In this example we had 11 crystals that contain titanium and wanted to find one with a density of 5.59 g/cm³, within 0.30 g/cm³. We calculated the density with r2SCAN in VASP, one candidate at a time. Before starting, we collected the known mean atomic mass of each candidate in a table.

<table>
<tr><th>candidate</th><th>structure</th><th>mean atomic mass (u)</th></tr>
<tr><td>Ba4Zr2HfTiO12</td><td>I4mm</td><td>58</td></tr>
<tr><td>ZrHfTiSiSe8</td><td>I-4</td><td>81</td></tr>
<tr><td>TiTa4Ru5</td><td>P4/mmm</td><td>128</td></tr>
<tr><td>TiTa4N5</td><td>P-6m2</td><td>84</td></tr>
<tr><td>TiCoN2</td><td>P3m1</td><td>34</td></tr>
<tr><td>TiTaNbN3</td><td>C2/c</td><td>61</td></tr>
<tr><td>Zr2TiNb3</td><td>P-6m2</td><td>85</td></tr>
<tr><td>Ti2Nb3N5</td><td>C2/m</td><td>44</td></tr>
<tr><td>TiW3N2</td><td>Imm2</td><td>105</td></tr>
<tr><td>TiTaNbC3</td><td>I4mm</td><td>60</td></tr>
<tr><td>Ba2ZrTiO6</td><td>Fm-3m</td><td>51</td></tr>
</table>

We used a trend seen in earlier results for crystals that contain titanium: those with a higher mean atomic mass mostly had a higher density. This guided which candidate we picked.

Our first calculation was for Ba4Zr2HfTiO12, which gave 6.71 g/cm³. This was too high, so next we chose a crystal with a lower mean atomic mass: Ba2ZrTiO6, whose mean atomic mass is 51 u. It gave 6.15 g/cm³. We drew a straight line through the last two results. It reached the target at a mean atomic mass of about 44 u, so we took Ti2Nb3N5, the closest remaining candidate at 44 u. It gave 7.20 g/cm³. The result for Ti2Nb3N5 moved away from the target, against the rule of thumb. So the mean atomic mass was not all that mattered. We continued the search. Since the value was too high, the next candidate needed a lower mean atomic mass. We took TiCoN2 (34 u), which gave 5.74 g/cm³. Since this matched the target of 5.59 g/cm³ closely enough, we had found the crystal we wanted.